This problem asks for the biaxial strain in the (0001) plane that brings the mean nearest-neighbour distance of AlBiO3 (R-3) to 1.972 Å, within 0.002 Å. Each run is a PBE+D3(BJ) calculation in the unnamed code. Only the settings -1.2, 0, +1.2 and +2.4 % are available for the runs.

The search begins at 0 %, where the result is 1.947 Å. The result so far is too low, and since stretching a crystal usually moves its atoms apart, the setting +1.2 % is the appropriate next step. It gives 1.959 Å. Drawing a straight line through the last two points puts the target near +2.5 %. The next run is therefore made at +2.4 %, the nearest available setting, and gives 1.971 Å. This result is acceptable within the tolerance, which ends the search.

For reference, all runs are collected in the following table in the sequence in which they were made.

| strain (%) | mean nearest-neighbour distance (Å) |
|---|---|
| 0 | 1.947 |
| 1.2 | 1.959 |
| 2.4 | 1.971 |